**Which of the crystals of space group P-6m2 reaches the wanted electronic permittivity**

Which of 10 crystals of space group P-6m2 reaches an electronic permittivity of 6.305, within 0.100? To answer this, the electronic permittivity is computed with LDA in VASP for one candidate at a time. Earlier calculations already provide the band gap for every candidate, and these values are collected in the following table.

```
candidate	band gap (eV)
LaScO3	1.381
NaZnCO3F	2.090
ScAlN2	1.578
Rb3ICl2	3.227
Na3ICl2	2.275
GaAlN2	2.073
Sc2AlGaO6	3.325
Ca2TeS	1.997
InAlN2	0.840
Sr2IBr3	2.925
```

For crystals of space group P-6m2, a larger band gap has mostly been found together with a lower electronic permittivity in earlier results. The search uses this to decide which candidate to calculate next. The first calculation, for Sc2AlGaO6, yields 4.280. With the last result too low, NaZnCO3F is chosen next for its smaller band gap of 2.090 eV. Its calculation gives 2.817. The result for NaZnCO3F moved away from the target, against the rule of thumb, which shows that band gap is not all that matters. The search continues. Since the result lies below the target, a crystal with a smaller band gap is taken next: InAlN2, at 0.840 eV, which gives 6.247. This crystal is therefore the one the search was looking for, and the search ends after three runs.